**Finding the pressure that gives Ca4SbBr2N (I-4m2) its wanted band gap**

Calculations with PBE0@PBE in GPAW tell us at which pressure the band gap of Ca4SbBr2N (I-4m2) equals 2.82 eV within 0.01 eV. Before these calculations, the crystal structures were relaxed with PBEsol. Only the settings 0, 1, 2, 3 and 4 GPa are available for a run, and the search stays within them.

Starting at 0 GPa, we find 3.02 eV. The search starts at the end of the available range, but the value there is too high. As a result, every remaining candidate lies on one side, and 2 GPa comes next. It yields 2.91 eV. From a straight line through the last two points, the target lies at about 3.6 GPa. The nearest setting, 4 GPa, gives 2.81 eV. That is close enough to the target of 2.82 eV, and the search ends here.